We now use VASP and rev-vdW-DF2 to find out at what biaxial strain in the (0001) plane the minimum direct gap of SiH (P-3m1) comes to 2.26 eV, allowing a tolerance of 0.01 eV. Only the following settings are available for the runs: -3, -2, -1 and 0 %.

We begin at 0 %, which gives 2.12 eV.

Our first run sat at one end of the range of settings, and the value it gave was too low. The only way forward is towards the other end, so we try -2 % next and obtain 2.26 eV.

That is close enough to the target of 2.26 eV, and we can stop.